The task: find, among 13 crystals of two elements, a crystal whose c-axis Drude plasma energy is 2.748 eV, within 0.200 eV. Each candidate gets its own r2SCAN calculation in the unnamed code. The table lists the Fermi velocity of every candidate, taken from earlier calculations.

| candidate | mean Fermi velocity (×10⁵ m/s) |
|---|---|
| TiW2 (CdI2 type) | 3.8 |
| SrSi2 (R-3m) | 4.2 |
| AlCu3 (P-6m2) | 8.9 |
| AgRh3 (P4/mmm) | 4.1 |
| Zr3Sn (I4/mmm) | 3.5 |
| Pd3Pt (P-6m2) | 2.6 |
| IrRu (R-3m) | 7.2 |
| TiS (NiAs type) | 2.7 |
| TiAg (P-3m1) | 2.3 |
| TaAs2 (I4/mmm) | 9.3 |
| AgPt (R-3m) | 9.0 |
| NiRu (P4/nmm) | 3.6 |
| Zn3Ni (P4/mmm) | 6.8 |

Earlier results for crystals of two elements show that those with a higher Fermi velocity mostly have a higher c-axis Drude plasma energy. We use this to guide the choice. For NiRu, our first candidate, the c-axis Drude plasma energy is 6.165 eV. We need a lower value, so we choose TiAg, with a lower Fermi velocity of 2.3 ×10⁵ m/s. Its result is 2.701 eV. So this is the crystal we want. The search takes two runs in total.